# Adjustment of the biaxial strain in the (0001) plane to reach a chosen mean nearest-neighbour distance for MoN (WC type)

For MoN (WC type), we look for the biaxial strain in the (0001) plane giving a mean nearest-neighbour distance of 2.218 Å, accepting results within 0.002 Å. The calculations use PBE in CP2K. Calculations can be carried out only at -3, -1.5, 0, +1.5 and +3 %, so any answer is restricted to these settings.

Starting at -1.5 % gives a value of 2.185 Å. Because stretching a crystal usually moves its atoms apart and the current value is too low, the workflow selects +1.5 % as the next setting. It returns 2.205 Å. The last two runs, joined by a straight line, point to about +3.4 %. Running at the nearest available setting, +3 %, gives 2.217 Å. The result is close enough to 2.218 Å, and the search stops here after three runs.